### Screening crystals that contain hafnium for a specified formation energy

Which of these 9 crystals that contain hafnium reaches a formation energy of -0.699 eV/atom, within 0.070 eV/atom? Candidates are calculated singly with PBEsol in GPAW. Below, mean nearest-neighbour distance for each candidate, taken from earlier calculations.

| candidate | structure | mean nearest-neighbour distance (Å) |
|---|---|---|
| Hf6TaNbC8 | C2/m | 2.272 |
| Hf3CN2 | C2/m | 2.260 |
| Zr2HfPb3O9 | Cmmm | 2.191 |
| HfSiGePbO8 | P2 | 1.887 |
| HfZnCu2S4 | I-42m | 2.306 |
| Hf2TlC | P6_3/mmc | 2.474 |
| Hf3TiC4 | Cmmm | 2.255 |
| ZrHfSn2O6 | P4/mmm | 2.228 |
| HfTaSi2 | R-3m | 2.583 |

Use the trend found earlier for crystals that contain hafnium: a larger mean nearest-neighbour distance mostly means a higher formation energy.

The first candidate is HfTaSi2, with a formation energy of -0.353 eV/atom.

The result is above the target, so we move to a smaller mean nearest-neighbour distance and take Hf2TlC, at 2.474 Å. Result: -0.716 eV/atom.

This crystal meets the tolerance and ends the search.